We search 11 films that contain gallium for a crystal with an ionisation energy of 5.316 eV, accepting deviations up to 0.060 eV. Each candidate is calculated separately with PBEsol in VASP 6.6.1. The table below gives, for each candidate, the band gap obtained in earlier calculations.

| candidate | crystal structure | film | band gap (eV) |
|---|---|---|---|
| AlGa2P3(11-20) | P3m1 | 3.9 Å | 1.893 |
| Ga3Sb2As(100) | Imm2 | 4.2 Å | 1.064 |
| AlGa2SbP2(11-20) | – | 8 Å, Sb at the surface | 0.838 |
| Ga3InAs4(010) | Cm | 6.1 Å | 0.824 |
| AlGaInSb3(010) | Cm | 13.3 Å | 0.597 |
| GaBSb2(11-20) | P3m1 | 7.9 Å | 0.351 |
| Al3Ga2InN6(010) | Cm | 14.4 Å | 2.135 |
| Ga2O3(0001) | R-3c | 11.2 Å | 2.808 |
| GaBP2(11-20) | P3m1 | 3.5 Å | 1.208 |
| LiGaO2(11-20) | R-3m | 8.7 Å | 2.622 |
| Ga3As2P(100) | Imm2 | 4.0 Å | 1.578 |

Among films that contain gallium, a larger band gap has in earlier results mostly gone together with a higher ionisation energy. The search uses this to decide which candidate to try. The calculation for Ga2O3(0001), the first candidate, yields 6.924 eV. To bring the value down toward the target, a crystal with a smaller band gap is chosen next: AlGa2SbP2(11-20), at 0.838 eV, which gives 5.038 eV. From the last two results on a straight line, the target lies at about 1.128 eV in band gap. The run on Ga3Sb2As(100) (1.064 eV) gives 4.954 eV. The result for Ga3Sb2As(100) moved away from the target, contrary to the rule of thumb, so the band gap is evidently not the only factor. The search continues nonetheless. Because the last result is too low, we move to Ga3As2P(100), whose band gap of 1.578 eV is larger. The calculation yields 5.320 eV. Since the value falls inside the tolerance, the search ends here with this crystal as the one sought.